# Search among films with (11-20) faces for a specified surface energy

Calculations with PET-MAD-S 1.6 in UPET 0.3.1 were performed for one candidate at a time, in order to identify among 10 films with (11-20) faces one whose surface energy is 1.064 J/m², within 0.030 J/m². Values of the mean nearest-neighbour distance, obtained in earlier calculations, are available for all candidates and are listed below.

<table>
<tr><th>candidate</th><th>crystal structure</th><th>film</th><th>mean nearest-neighbour distance (Å)</th></tr>
<tr><td>AlGa2SbAs2(11-20)</td><td>P3m1</td><td>10.4 Å</td><td>2.4749</td></tr>
<tr><td>CdSnAsP(11-20)</td><td>R3m</td><td>4.2 Å</td><td>2.4801</td></tr>
<tr><td>MgZnSe2(11-20)</td><td>P3m1</td><td>8.3 Å</td><td>2.4388</td></tr>
<tr><td>Sb(11-20)</td><td>R-3m</td><td>8.7 Å</td><td>2.8778</td></tr>
<tr><td>PdPtTe2(11-20)</td><td>R3m</td><td>6.0 Å</td><td>2.5984</td></tr>
<tr><td>Al2CS(11-20)</td><td>R3m</td><td>3.4 Å</td><td>2.0019</td></tr>
<tr><td>Al4CuRu(11-20)</td><td>R-3m</td><td>8.2 Å</td><td>2.4417</td></tr>
<tr><td>ZnO(11-20)</td><td>wurtzite</td><td>9.9 Å</td><td>1.9194</td></tr>
<tr><td>InCuO2(11-20)</td><td>R-3m</td><td>9.9 Å</td><td>1.9009</td></tr>
<tr><td>GeSn2Te2Se(11-20)</td><td>P3m1</td><td>4.3 Å</td><td>2.7652</td></tr>
</table>

Earlier results for films with (11-20) faces show that those with a larger mean nearest-neighbour distance mostly have a lower surface energy. This relation was used to guide the choice of candidates.

1. For CdSnAsP(11-20), the first candidate, the calculation gave 0.499 J/m².
2. This result is too low, so a candidate with a smaller mean nearest-neighbour distance was taken next: Al2CS(11-20), with a mean nearest-neighbour distance of 2.0019 Å. It gave 0.757 J/m².
3. Too low a result led to the choice of a crystal with a smaller mean nearest-neighbour distance, namely InCuO2(11-20) (1.9009 Å), which yielded 1.065 J/m².

Since the result corresponds to the target of 1.064 J/m², this crystal was taken as the one sought.